At what biaxial strain in the (001) plane does the minimum direct gap of Al3In2As4P (Imm2) come to 1.84 eV, within 0.01 eV? Calculations with evGW@r2SCAN in VASP answer this. The crystal structures had been relaxed beforehand with PBEsol. The available settings are limited to 0, +1, +2 and +3 %.

At 0 %, the first calculation yields 2.01 eV. The value from the first run, made at one end of the range of settings, is too high. The remaining candidates all lie on one side of it. Taking +1 % next, we get 1.98 eV. The change helped but fell short, so we continue in the same direction to +2 %, which yields 1.89 eV. From a straight line through the previous two runs, the estimate is about +2.6 %. The next run is at +3 %, as near to it as we can get, giving 1.84 eV. That is within the tolerance, so the search ends here.